The question taken up next concerns TaNb2CN2 (C2/m): which pressure gives it a volume per atom of 10.423 Å³, to within 0.020 Å³? It is settled by calculations with PBEsol in SIESTA. Calculations are available at 0, 4, 8 and 12 GPa and at no other settings.

Starting at 0 GPa gives a value of 10.777 Å³. With the current result too high, the next step follows from the fact that pressure lowers the volume per atom. That step is 4 GPa, and its value is 10.651 Å³. A straight line through the last two runs reaches the target at about 11.2 GPa. The nearest available setting is 12 GPa, which gives 10.414 Å³. With this result inside the tolerance, the search stops here, having taken three runs.

In the table below, the runs are listed once more, in the order in which they were performed.

| pressure (GPa) | volume per atom (Å³) |
|---|---|
| 0 | 10.777 |
| 4 | 10.651 |
| 12 | 10.414 |